Which of 10 crystals that contain indium has a band gap of 4.51 eV, within 0.07 eV? The band gap is calculated for one candidate at a time, with LAK in VASP 6.6.1. The volume per atom of each candidate is known from earlier calculations and is listed below.

| candidate | structure | volume per atom (Å³) |
|---|---|---|
| AlGa2InSb4 | Pmm2 | 32.4 |
| In3As2P | I-4m2 | 28.8 |
| YAl10InN12 | P-1 | 9.3 |
| ScZnInO4 | R3m | 13.0 |
| Sc4InN5 | I4/m | 12.0 |
| AlInAsP | P3m1 | 25.0 |
| InBSbP | P3m1 | 22.8 |
| Zn3AlInO6 | R3m | 11.8 |
| Al2InSb3 | P3m1 | 32.9 |
| InAlSb2 | R3m | 34.0 |

Earlier results indicate that, for crystals that contain indium, the band gap is mostly smaller where the volume per atom is larger. The choice of candidates follows this pattern. We start with In3As2P, which gives 0.57 eV. To bring the value up, the search moves to a smaller volume per atom. With 9.3 Å³, YAl10InN12 is chosen, and it gives 4.54 eV. This is the crystal that was sought, and no further candidates need to be checked.